# Finding the strain along [001] under uniaxial stress that gives Li3AsO4 (Pmn2_1) a chosen minimum direct gap

Problem: find the strain along [001] under uniaxial stress for which the calculated minimum direct gap of Li3AsO4 (Pmn2_1) lies within 0.01 eV of 4.29 eV. Method: PBEsol, in VASP. Only the following settings are available for runs: -1.2, 0, +1.2 and +2.4 %.

Starting at 0 %, we find 4.37 eV. We are above the target and do not yet know in which direction the value falls, so a second run is made at +2.4 %. It yields 4.29 eV. This result is close enough to the target of 4.29 eV, and we stop here after two runs.